The aim is to find, among 12 chlorine-doped crystals, one with a substitution energy of -0.556 eV within 0.060 eV. Candidates are calculated one at a time with PET-OMat-S+D3(BJ) in UPET.

For each candidate, previous calculations provide the distance to the site's neighbours, as shown below.

```json
[
  {"candidate": "SrSe", "crystal structure": "rock salt", "defect": "Cl-doped, cell of 32 atoms", "mean distance to neighbours (Å)": 3.16},
  {"candidate": "Zr2SeS3", "crystal structure": "P3m1", "defect": "Cl-doped, cell of 24 atoms", "mean distance to neighbours (Å)": 2.68},
  {"candidate": "HfS2", "crystal structure": "CdI2 type", "defect": "Cl-doped, cell of 27 atoms", "mean distance to neighbours (Å)": 2.67},
  {"candidate": "CsK3Br4", "crystal structure": "Im-3m", "defect": "Cl-doped, cell of 32 atoms", "mean distance to neighbours (Å)": 3.47},
  {"candidate": "Hf2Sn2Se5S3", "crystal structure": "Pm", "defect": "Cl-doped, cell of 24 atoms", "mean distance to neighbours (Å)": 2.75},
  {"candidate": "WMo3Se5S3", "crystal structure": "P3m1", "defect": "Cl-doped, cell of 36 atoms", "mean distance to neighbours (Å)": 2.53},
  {"candidate": "TiSn2Se5S", "crystal structure": "P3m1", "defect": "Cl-doped, cell of 36 atoms", "mean distance to neighbours (Å)": 2.76},
  {"candidate": "BiSb3Te5Se", "crystal structure": "R3m", "defect": "Cl-doped, cell of 40 atoms", "mean distance to neighbours (Å)": 2.93},
  {"candidate": "Zn2SeS", "crystal structure": "P6_3mc", "defect": "Cl-doped, cell of 32 atoms", "mean distance to neighbours (Å)": 2.59},
  {"candidate": "WMoSe2S2", "crystal structure": "P3m1", "defect": "Cl-doped, −1.5% biaxial strain in the (0001) plane, cell of 24 atoms", "mean distance to neighbours (Å)": 2.46},
  {"candidate": "ZrHfSe4", "crystal structure": "P-3m1", "defect": "Cl-doped, cell of 36 atoms", "mean distance to neighbours (Å)": 2.68},
  {"candidate": "W3MoSe8", "crystal structure": "Pmm2", "defect": "Cl-doped, cell of 24 atoms", "mean distance to neighbours (Å)": 2.48}
]
```

Earlier results for chlorine-doped crystals show that those with a larger distance to the site's neighbours mostly have a lower substitution energy. This guides the choice of candidates.

The first candidate is Cl-doped WMoSe2S2, whose substitution energy comes out as 0.492 eV. The result exceeds the target, so the search turns to a larger distance to the site's neighbours. With Cl-doped TiSn2Se5S, whose distance to the site's neighbours is 2.76 Å, the value is -0.958 eV. The value lies below the target. The next candidate has a smaller distance to the site's neighbours: Cl-doped Zn2SeS, at 2.59 Å, which gives 0.735 eV. A straight line through the last two results puts the target at a distance to the site's neighbours of about 2.72 Å. Of the candidates left, Cl-doped Hf2Sn2Se5S3 comes nearest (2.75 Å), and it gives -1.402 eV. The result falls short of the target, so the search turns to a smaller distance to the site's neighbours. With Cl-doped HfS2, whose distance to the site's neighbours is 2.67 Å, the value is -0.523 eV. This lies within the tolerance of the target, and the crystal is the one looked for. The search ends after five runs.